Calculations with PBEsol in GPAW are used to identify, among 11 crystals of space group P6_3mc, a crystal with a mean nearest-neighbour distance of 2.7104 Å, within 0.0400 Å. Candidates are taken one at a time. The mean atomic mass of each candidate is already known and is listed below.

| candidate | mean atomic mass (u) |
|---|---|
| ZnHgSe2 | 106 |
| GeSiC2 | 31 |
| NbBC2 | 32 |
| HgTe | 164 |
| Cd3Te2Se | 112 |
| Ge3Sn | 84 |
| MgZnO2 | 30 |
| MgZnTe2 | 86 |
| SiSn | 73 |
| TaBC2 | 54 |
| VBC2 | 21 |

For crystals of space group P6_3mc, a higher mean atomic mass has in earlier results usually been accompanied by a larger mean nearest-neighbour distance. The next candidate was selected accordingly.

The first calculation, for HgTe, yields a mean nearest-neighbour distance of 2.8188 Å.

The value exceeds the target. The next candidate therefore has a lower mean atomic mass: ZnHgSe2, at 106 u, which gives 2.4959 Å.

The value falls short of the target. The next candidate therefore has a higher mean atomic mass: Cd3Te2Se, at 112 u, which gives 2.7145 Å.

This crystal is therefore the one sought.